The candidates are 15 films with (010) faces. The goal is an ionisation energy of 6.31 eV, within 0.10 eV. Each candidate is calculated separately with PBE in CP2K 2026.2. The structures used here come from a prior relaxation with PBEsol. Each candidate has a band gap from earlier calculations. These values are collected in the following table.

```
candidate       crystal structure    film  band gap (eV)
KY2AgO4(010)                 C2/m   8.6 Å            2.5
KHS(010)                   P2_1/m   4.9 Å            3.1
Ge4TeSeS2(010)                 Cm   9.9 Å            0.7
YIn2Cu3O6(010)               C2/m   5.1 Å            0.9
Cd4Te2SeS(010)                 Cm  11.0 Å            1.3
ZrHfS4(010)                P2_1/m   3.8 Å            1.8
Al2GaAsP2(010)               Imm2  11.7 Å            1.0
Ge2N2O(010)                Cmc2_1   5.8 Å            1.7
GeSnTe2(010)                   Cm   8.6 Å            0.5
NbGaO4(010)                  Cmmm   6.7 Å            2.9
NaLiH4N2(010)                Fdd2   8.4 Å            2.4
YSc3InN5(010)                Imm2   9.2 Å            0.8
SrCaSn(010)                  Pnma  10.3 Å            0.3
TaAlO4(010)                  Pbcn  16.9 Å            3.3
AlIn2N3(010)                 Imm2  10.2 Å            0.7
```

The choice of candidates is guided by earlier results for films with (010) faces. In these, the ionisation energy is mostly higher when the band gap is larger. Candidate one is GeSnTe2(010). It yields 4.55 eV. Since the value is too low, the next crystal needs a larger band gap. ZrHfS4(010) has a band gap of 1.8 eV. Its calculated value is 6.38 eV. This crystal is the one that was looked for. The search ends here.